Dependence of the volume per atom of AlGa2As2P (P3m1) on the biaxial strain in the (11-20) plane

Calculations with GFN1-xTB, performed in tblite, are used to find the biaxial strain in the (11-20) plane at which AlGa2As2P (P3m1) has a volume per atom of 22.41 Å³, allowing a deviation of 0.05 Å³. Calculations are available only at the settings -1.5, -0.75, 0, +0.75 and +1.5 %.

The first run, at 0 %, gives 22.83 Å³. The value so far is too high. Since stretching a crystal usually gives it more volume, the next run used -1.5 %, which gave 22.38 Å³.

This meets the target of 22.41 Å³ within the tolerance, and the search concludes after two runs. An interpolation between the calculated points places the exact value of 22.41 Å³ at roughly -1.400 %.